Which of the crystals of two elements has the minimum direct gap I want?

The task: find among 13 crystals of two elements one whose minimum direct gap is 5.457 eV, within 0.200 eV. I worked through the candidates one at a time with rev-vdW-DF2 in VASP 6.6.1.

Earlier calculations already give the formation energy of each candidate, and I have collected them in the table below.

<table>
<tr><th>candidate</th><th>structure</th><th>formation energy (eV/atom)</th></tr>
<tr><td>BiBr3</td><td>C2/m</td><td>-0.9872</td></tr>
<tr><td>ZnCl2</td><td>CdI2 type</td><td>-1.2391</td></tr>
<tr><td>H2O</td><td>C222_1</td><td>-1.0155</td></tr>
<tr><td>PdO2</td><td>CdI2 type</td><td>-0.5235</td></tr>
<tr><td>Sb2S3</td><td>C2/m</td><td>-0.3489</td></tr>
<tr><td>BeS</td><td>P-3m1</td><td>-1.0933</td></tr>
<tr><td>Si3C5</td><td>Cm</td><td>0.6298</td></tr>
<tr><td>CdCl2</td><td>R-3m</td><td>-1.2266</td></tr>
<tr><td>MgCl2</td><td>R-3m</td><td>-2.0668</td></tr>
<tr><td>PbO</td><td>zinc blende</td><td>-1.0232</td></tr>
<tr><td>MoO3</td><td>P2_1/m</td><td>-2.0822</td></tr>
<tr><td>ZnSe</td><td>P4/nmm</td><td>-0.5102</td></tr>
<tr><td>PbBr2</td><td>R-3m</td><td>-1.1371</td></tr>
</table>

In earlier results for crystals of two elements, a higher formation energy is mostly paired with a smaller minimum direct gap. I used that pattern to decide which candidate to try. First up is ZnCl2, with a minimum direct gap of 4.150 eV. Since the value is too low, I chose MgCl2, with a formation energy of -2.0668 eV/atom, which is lower. The result is 5.406 eV. So this is the crystal the search was meant to find.